## Matching a target band gap within crystals that contain gallium

We screened 13 crystals that contain gallium for a band gap of 1.12 eV, within 0.06 eV, by calculating one candidate at a time with revPBE+D3(BJ) in Quantum ESPRESSO. Structural relaxation had been performed beforehand with PBE+D3(BJ). The following table contains the mean atomic mass of all candidates, which was known in advance.

| candidate | structure | mean atomic mass (u) |
|---|---|---|
| Ga2B4AsN5 | P3m1 | 27 |
| GaSe | R3m | 74 |
| GaIn3TeSe3 | P3m1 | 97 |
| Ga4Se3S | P3m1 | 68 |
| GaAuCl4 | C2/m | 68 |
| GaSbTeSe2 | R3m | 95 |
| GaS | R-3m | 51 |
| Ga4TeSe2S | P3m1 | 75 |
| GaInSe2 | R3m | 86 |
| Ga3InSe3S | P3m1 | 74 |
| AlGa2In9Te3Se9 | P31m | 96 |
| GaS | P6_3/mmc | 51 |
| GaIn3Se2S2 | P3m1 | 80 |

Among crystals that contain gallium, a higher mean atomic mass had mostly gone with a smaller band gap in earlier results, and this was used to select the next candidate.

First, 0.76 eV was obtained for GaIn3Se2S2. The value lay below the target, and the search moved to a lower mean atomic mass. The candidate GaAuCl4, with a mean atomic mass of 68 u, gave 1.11 eV. This value fell within the tolerance, so the crystal was accepted and the search was concluded.